I have 12 films with (110) faces to choose from and want one with a density of states near the Fermi level of 0.408 states/eV per atom, within 0.020 states/eV per atom. The density of states near the Fermi level is calculated with PBEsol in CP2K, candidate by candidate.

From earlier calculations I already know the mean nearest-neighbour distance of each candidate:

```
candidate      crystal structure                     film  mean nearest-neighbour distance (Å)
NiPdSiGe(110)               Pmm2                    9.3 Å                                2.407
Al2NiCu(110)              P4/mmm                    6.1 Å                                2.471
TaAlRu2(110)              P4/mmm                    6.5 Å                                2.591
B7Sb2As5(110)                  –  12 Å, Sb at the surface                                2.065
TiNbRu2(110)             Heusler                    4.4 Å                                2.540
AlPt(110)              CsCl type                    6.5 Å                                2.601
MoC(110)             zinc blende                    4.9 Å                                1.963
TaNbRu2(110)              P4/mmm                    6.4 Å                                2.644
IrRuSi2(110)                   –  15 Å, Ru at the surface                                2.472
Ti2CN(110)                P4/mmm                    6.4 Å                                2.077
TiNbC2(110)               P4/mmm                    4.4 Å                                2.120
SrCd(110)                      –  11 Å, Sr at the surface                                3.367
```

Among films with (110) faces, a larger mean nearest-neighbour distance mostly goes with a higher density of states near the Fermi level, as earlier results show. This tells me which candidate to try.

1. The first candidate is TaNbRu2(110). Its density of states near the Fermi level comes out as 0.835 states/eV per atom.
2. The result lies above the target. Next I take B7Sb2As5(110), with a smaller mean nearest-neighbour distance of 2.065 Å, and obtain 0.069 states/eV per atom.
3. A straight line through the last two results puts the target at a mean nearest-neighbour distance of about 2.321 Å. Of the crystals left, NiPdSiGe(110) comes nearest, with 2.407 Å, and it gives 0.280 states/eV per atom.
4. Fitting a straight line through the two latest results, I estimate a mean nearest-neighbour distance of about 2.614 Å. No remaining crystal is closer than AlPt(110), with 2.601 Å, which gives 0.418 states/eV per atom.

This is the crystal I was looking for, so the search ends here.